# Matching a set longitudinal speed of sound within crystals of three elements

This entry identifies which of 10 crystals of three elements has a longitudinal speed of sound of 4.585 km/s, within 0.100 km/s. It calculates the longitudinal speed of sound for one candidate at a time with PET-OMat-S in UPET.

For each candidate, the mean nearest-neighbour distance is already known from earlier calculations:

```
candidate  structure  mean nearest-neighbour distance (Å)
Y2Sc3N5         R-3m                                 2.32
Ta3NbC4         Cmmm                                 2.23
NiPtIr2         Pmmm                                 2.64
Nb3CN2          Amm2                                 2.11
Al4Cu5Ir        C2/m                                 2.46
Al3GaS6           R3                                 2.40
AlCo2Cu2      I4/mmm                                 2.45
Al3GaOs2          C2                                 2.60
CuAg5Sn2        Pmm2                                 2.91
Ir2SiGe         P2_1                                 2.50
```

In earlier results for crystals of three elements, the longitudinal speed of sound is mostly lower when the mean nearest-neighbour distance is larger. The candidates are chosen with this in mind.

1. The search starts with Al4Cu5Ir, whose longitudinal speed of sound comes out at 4.689 km/s.
2. Since the value lies above the target, the search picks Ir2SiGe, whose mean nearest-neighbour distance of 2.50 Å is larger. It gives 4.612 km/s.

This crystal is the one the search looks for, so the search stops here.